**Search among crystals that contain molybdenum for a target mean nearest-neighbour distance**

To find which of 11 crystals that contain molybdenum reaches a mean nearest-neighbour distance of 2.010 Å within 0.040 Å, we ran r2SCAN+rVV10 calculations in the unnamed code, one candidate at a time.

The candidates and their already known mean atomic masses were as follows.

| candidate | structure | mean atomic mass (u) |
|---|---|---|
| TiMoTe4 | P-6m2 | 109.04 |
| Hf3MoS8 | P-3m1 | 73.99 |
| W3MoO8 | P-6m2 | 64.62 |
| WMoO6 | P2_1/m | 46.97 |
| NiMo | R-3m | 77.32 |
| MoTe4Br | P-1 | 114.38 |
| ReMo3O12 | Pm | 41.63 |
| TaMoTe4 | P2/m | 131.22 |
| ZrMoTe4 | P-6m2 | 116.26 |
| Ti3WMo2Se12 | P-62m | 81.50 |
| TiMo3Se8 | P-6m2 | 80.62 |

We used a trend from earlier results for crystals that contain molybdenum: those with a higher mean atomic mass mostly have a larger mean nearest-neighbour distance. A first calculation for NiMo gave 2.644 Å. This was too high, so a crystal with a lower mean atomic mass came next: WMoO6, whose mean atomic mass is 46.97 u. It gave 1.768 Å. Following a straight line through the last two points, we aimed for a mean atomic mass of about 55.35 u. The nearest remaining crystal, W3MoO8 at 64.62 u, gave 2.031 Å. It was within the tolerance, so this crystal was the one sought and the search stopped.